**Pb4SeS3 (R-3m): pressure for a specified lattice parameter c**

For Pb4SeS3 (R-3m), the pressure giving a lattice parameter c of 41.7717 Å, within 0.0800 Å, is located through PBE calculations in VASP. Only the following settings are available for runs: 0, 1.5, 3 and 6 GPa.

Starting at 0 GPa gives 41.9843 Å. The value is too high. Since pressure usually shortens the lattice parameters, the next run uses 1.5 GPa, which gives 41.5990 Å. Look at 0 GPa and 1.5 GPa. No other setting lies between them. The target of 41.7717 Å falls between their results. But both results miss the tolerance. So the search ends with 1.5 GPa as the closest, at 41.5990 Å. Drawing a straight line between the two results gives about 0.8 GPa.